For GaSe (P-6m2), the number of layers is sought at which the band gap equals 1.762 eV within a tolerance of 0.050 eV. The calculations are done with HSE06@PBE in GPAW 26.7.0. The structures entering these calculations were taken from an earlier relaxation with PBE+D3(BJ). A run may be performed at each of the settings 1, 2, 3 and 4 layers, but at no other setting.

The initial calculation at 1 layer yields 2.838 eV.
The first run, at the extreme setting, gave a value that was too high, which leaves only one direction open. The run at 3 layers comes next and yields 1.927 eV.
The last step was in the right direction but not large enough, and the next run, at 4 layers, gives 1.778 eV.
This lies within the tolerance of the target value, and no further runs are needed.